**Finding a crystal with a chosen formation energy among crystals of space group C2/m**

The question here is which of 10 crystals of space group C2/m has a formation energy of −0.6216 eV/atom, within 0.0500 eV/atom. The formation energy is calculated one candidate at a time with PBE in SIESTA. Known values of the mean atomic mass for the candidates are collected in this table.

```
candidate	mean atomic mass (u)
Li2ScAsS4	33
YSc2In2N5	48
KYAg8	99
Hf6SiSnO16	61
RbYAg8	104
InCuTe2	108
ZrW2N3	83
CsYAg8	108
TaWC	126
Na6LiCuS4	28
```

The choice of candidates is guided by earlier results for crystals of space group C2/m, in which a higher mean atomic mass mostly came with a higher formation energy.

1. A first calculation, for Hf6SiSnO16, yields −3.0774 eV/atom.
2. The result lies below the target. We therefore move to a higher mean atomic mass and calculate TaWC (126 u), which yields −0.3838 eV/atom.
3. The result lies above the target. We therefore move to a lower mean atomic mass and calculate InCuTe2 (108 u), which yields −0.0822 eV/atom.
4. The result for InCuTe2 moved away from the target, against the rule of thumb. The mean atomic mass is evidently not all that counts, and the search continues. To bring the value down, we go to a lower mean atomic mass. The candidate ZrW2N3, at 83 u, gives −0.6319 eV/atom.

This crystal is the one sought, and the search ends with four runs in total.